We want the band gap of Ba2ZrTiO6 (P4/mmm) to be 2.084 eV, within 0.009 eV. The question is which biaxial strain in the (001) plane gives this. Calculations with PBE in CP2K answer it. The structures used here come from an earlier relaxation with PBEsol. A calculation is possible at -2.4, -1.2, 0, +1.2 and +2.4 %, but at no other setting.

The first setting is +1.2 %. The value there is 2.155 eV. Too high. With one point we cannot tell which way to move. So we try +2.4 %. The result is 2.079 eV.

That is within the tolerance, and no further run is needed. The exact target of 2.084 eV would lie at about +2.32 %, by interpolation between the runs.